## Searching single layers for a given effective electron mass

Using LDA in VASP, we calculate the effective electron mass of 10 single layers one after the other until one reaches 0.094 mₑ within 0.020 mₑ. We take the crystal structures from relaxations carried out beforehand with PBEsol.

For each candidate, the minimum direct gap is already known from previous calculations. The table collects these values.

\begin{tabular}{lr}
\hline
candidate & minimum direct gap (eV) \\
\hline
NaSbBr4 & 2.133 \\
SbCl3 & 2.761 \\
Ge2TeSe & 0.721 \\
InCl3 & 3.870 \\
CuSbBr4 & 0.571 \\
Bi2S3 & 1.468 \\
AsCl3 & 3.143 \\
BiCl3 & 3.310 \\
AgSbBr4 & 1.266 \\
In2S3 & 1.712 \\
\hline
\end{tabular}

Earlier calculations on single layers reveal a trend: the crystals with a larger minimum direct gap mostly show a larger effective electron mass as well. The search follows this trend.

We take InCl3 first and obtain an effective electron mass of 0.706 mₑ. This result is too high, so we turn to a crystal with a smaller minimum direct gap: Ge2TeSe, whose minimum direct gap is 0.721 eV. It gives 0.095 mₑ. Here the result agrees with the target of 0.094 mₑ, which identifies this crystal as the one sought.